The task is to find the biaxial strain in the (001) plane at which TaVRu2 (P4/mmm) has a Fermi velocity of 4.004 ×10⁵ m/s, within 0.040 ×10⁵ m/s. For this, calculations are made with revTPSS in VASP. The crystal structures used here had been relaxed beforehand with a different method, r2SCAN. Calculations can be run only at the following settings: -2.25, -1.5, -0.75 and 0 %.

To begin with, a calculation is made at 0 %. It gives 3.504 ×10⁵ m/s. The first run was made at an end of the range, and the value obtained was too low. Only the settings on one side therefore remain, so −1.5 % is tried next. It gives 3.933 ×10⁵ m/s. Since the last step was in the right direction but too short, the next run is made at −2.25 %, further along. It gives 4.125 ×10⁵ m/s. Settings −2.25 % and −1.5 % are neighbours, and their results enclose the target, 4.004 ×10⁵ m/s. Neither of them is close enough, so the search ends without a match. The best result, 3.933 ×10⁵ m/s, is given by −1.5 %. By linear interpolation, the target would be reached at about −1.78 %.